# WMoN2 (P-6m2): solving for the biaxial strain in the (0001) plane that yields a given strain normal to the plane

The question here is at which biaxial strain in the (0001) plane the strain normal to the plane of WMoN2 (P-6m2) reaches 0.74 %, within 0.10 %. We answer it with PET-MAD-S 1.6 calculations in UPET 0.3.1. Calculations are possible at -2, -1, +1 and +2 %, and at no other settings.

We start at +1 % and get -0.80 %. So far the value is too low, and a crystal that is stretched in a plane usually gets thinner across it. That points to -1 % as the next setting, and it gives 0.69 %. The result of 0.69 % at -1 % is within tolerance, and the search ends here after two runs.